The question is which of 8 crystals that contain nitrogen reaches a density of 3.213 g/cm³, to within 0.080 g/cm³. Each candidate is calculated in turn using rev-vdW-DF2 in VASP 6.6.1. For every candidate, the mean atomic mass is known beforehand, as shown below.

| candidate | structure | mean atomic mass (u) |
|---|---|---|
| GaBSbN | Pmm2 | 54.1 |
| AlBSbN | Pmm2 | 43.4 |
| AlBN2 | R3m | 16.5 |
| B8PN7 | Fmm2 | 13.5 |
| CrMoN3F3 | Cm | 30.9 |
| InP2N3 | P6/mmm | 36.5 |
| CuBiNF | P3m1 | 76.4 |
| Ga3In2BN6 | P-6 | 44.5 |

For crystals that contain nitrogen, earlier results show that a higher mean atomic mass mostly goes with a higher density, and the choice of candidates followed this trend. The first calculation, for AlBSbN, gives 4.403 g/cm³. The result is above the target, so we choose a crystal with a lower mean atomic mass, namely CrMoN3F3 (30.9 u). It gives 3.511 g/cm³. Because this is too high, we move to a lower mean atomic mass and calculate AlBN2, whose mean atomic mass is 16.5 u. This gives 3.299 g/cm³. The value lies above the target. The next candidate, B8PN7, has a lower mean atomic mass of 13.5 u and gives 2.293 g/cm³. We stopped after four runs because no untried candidate has a mean atomic mass between 13.5 u and 16.5 u. According to the results and the search rule, this is the range where the wanted crystal should lie. Among the computed crystals, AlBN2 was closest, at 3.299 g/cm³.